At which pressure does the density of Sc3Co2Si3 (Cmcm) reach 4.911 g/cm³, within 0.020 g/cm³? PBEsol calculations in GPAW 26.7.0 answer this. Calculations are available only at the following settings: 0, 2.5, 5 and 10 GPa.

A first run is made at 2.5 GPa. It gives 4.684 g/cm³. The result is too low, and because pressure raises the density, the next setting is 5 GPa. It yields 4.761 g/cm³.

A straight line through the last two runs reaches the target at about 9.9 GPa. The nearest available setting, 10 GPa, gives 4.906 g/cm³. The result meets the target of 4.911 g/cm³ within the tolerance, so no further run is needed. The search took three runs.